### Finding a crystal with a set mean nearest-neighbour distance among crystals that contain manganese

Search over 9 crystals that contain manganese for a mean nearest-neighbour distance of 2.51 Å, to within 0.02 Å. Calculations: PET-OMat-S in UPET 0.3.1, one crystal at a time. Known mean atomic mass for all candidates:

```
candidate,mean atomic mass (u)
Li2MnAlO4 (Pmn2_1),20.0
MnNiO2 (P2/m),36.4
Mn4Al3 (I4/mmm),43.0
MnFe2Ge (Heusler),59.8
SrMnF6 (Fm-3m),32.1
MnBe2 (P6_3/mmc),24.3
MnGa (P2_13),62.3
MnCdAsCl (R3m),69.4
MgMnO2 (Cm),27.8
```

Earlier results for crystals that contain manganese show that those with a higher mean atomic mass mostly have a larger mean nearest-neighbour distance. Used this to choose the next candidate.

The first crystal calculated is MgMnO2, giving 2.02 Å.

That is below the target. Moved to a higher mean atomic mass with MnFe2Ge, at 59.8 u. Result: 2.46 Å.

A straight line through the last two results puts the target at a mean atomic mass of about 63.4 u. Nearest of those left is MnGa, at 62.3 u, and it gives 2.52 Å.

This is the crystal sought (target 2.51 Å). Search stopped after three runs.